The aim is to find, among 11 crystals that contain titanium, a crystal whose density of states near the Fermi level is 1.125 states/eV per atom to within 0.030 states/eV per atom. Candidates were calculated one after another using r2SCAN in VASP 6.6.1. Values of the mean nearest-neighbour distance from earlier calculations are available for all candidates and are shown in the table.

| candidate | mean nearest-neighbour distance (Å) |
|---|---|
| TiAl5CoW (P4/mmm) | 2.64 |
| TiWMoSi3 (Amm2) | 2.62 |
| Sr2Ti2O5 (P4/mmm) | 2.13 |
| TiMo (R-3m) | 2.68 |
| TiCrC2 (R-3m) | 2.08 |
| ZrTi2CN2 (P3m1) | 2.17 |
| Zr2Ti3N5 (I4/mmm) | 2.14 |
| HfTiTaO6 (Imm2) | 2.11 |
| Ti2Al3Cu (Cm) | 2.68 |
| Ti2AlCu (Cmmm) | 2.70 |
| TiC (rock salt) | 2.17 |

Within crystals that contain titanium, the mean nearest-neighbour distance and the density of states near the Fermi level have mostly risen together in earlier results, those with a larger mean nearest-neighbour distance having a higher density of states near the Fermi level. The next candidate is chosen accordingly.

1. The value obtained for HfTiTaO6, the starting candidate, is 0.508 states/eV per atom.
2. The value lies below the target. TiMo, whose mean nearest-neighbour distance is larger at 2.68 Å, is therefore calculated next and gives 1.141 states/eV per atom.

Since the value is within the tolerance, this crystal is identified as the one sought, and no further candidates need to be examined.